Selecting a crystal with a target bulk modulus from crystals that contain zirconium

To identify a crystal with a bulk modulus of 184.6 GPa (tolerance 6.0 GPa) among 14 crystals that contain zirconium, MACE-MPA-0+D3(BJ) calculations were run in MACE 0.3.16 for one candidate at a time. Previously calculated values of the mean nearest-neighbour distance for the candidates are summarised below.

| candidate | mean nearest-neighbour distance (Å) |
|---|---|
| Zr2SeS3 (P3m1) | 2.5825 |
| ZrHf2Ti2S10 (C2) | 2.4591 |
| KScZr2O6 (Amm2) | 2.1056 |
| Zr3HfO8 (Cm) | 2.0154 |
| ZrPtS4 (P3m1) | 2.4729 |
| ZrHf4Ti3S16 (P-3m1) | 2.4872 |
| Sr3ZrTi2O9 (P-3m1) | 2.1266 |
| Sr2ZrPbO6 (P4/mmm) | 2.2643 |
| ZrTiSe2S2 (P3m1) | 2.5311 |
| Y2ZrO5 (C2/c) | 2.1361 |
| BaSrZrPdO6 (F-43m) | 2.1936 |
| Zr5HfSi2O16 (I-4m2) | 1.9121 |
| Zr2HfSiO8 (C222) | 1.9271 |
| BaSrZrTiO6 (F-43m) | 2.1715 |

Among crystals that contain zirconium, earlier results showed that the bulk modulus was mostly lower where the mean nearest-neighbour distance was larger, and candidates were chosen accordingly. The first candidate was ZrPtS4, for which the bulk modulus came out as 48.7 GPa. The next candidate, Zr2HfSiO8, was chosen for its smaller mean nearest-neighbour distance of 1.9271 Å, because the previous value was too low. It gave 183.3 GPa. This crystal was therefore the one sought, and the search ended.